Matching a wanted formation energy within a set of crystals that contain copper

Which of 13 crystals that contain copper has a formation energy of −0.923 eV/atom, within 0.090 eV/atom? We calculate the formation energy for one candidate at a time, with LDA in VASP 6.6.1. The mean nearest-neighbour distance of every candidate is known from earlier calculations. Here they are.

| candidate | mean nearest-neighbour distance (Å) |
|---|---|
| NiCu3 (R-3m) | 2.4566 |
| Al3CuAg (P3m1) | 2.4823 |
| CsCu4Se3 (P4/mmm) | 2.5340 |
| Al4CoCu (I422) | 2.4484 |
| CdCuSn2O4 (Pm) | 2.0225 |
| ZrCu (CsCl type) | 2.7684 |
| Al4CuPt3 (R3) | 2.5375 |
| HfCu (CsCl type) | 2.7359 |
| In2CuAgPt4 (P4/mmm) | 2.7462 |
| CdCuPF (P-6m2) | 2.2371 |
| Cu2HgSnSe4 (I-4) | 2.4211 |
| Sr2CuBrO2 (R-3m) | 2.2111 |
| Ba2CuBrO2 (R-3m) | 2.2974 |

Earlier results for crystals that contain copper show a pattern. Those with a larger mean nearest-neighbour distance mostly have a higher formation energy. We use this to choose the next candidate. First we calculate Sr2CuBrO2. Its formation energy is −2.361 eV/atom. This lies below the target. So we move to a larger mean nearest-neighbour distance. Al4CuPt3 has 2.5375 Å and gives −0.882 eV/atom. This is the crystal we want. It took two runs to find it.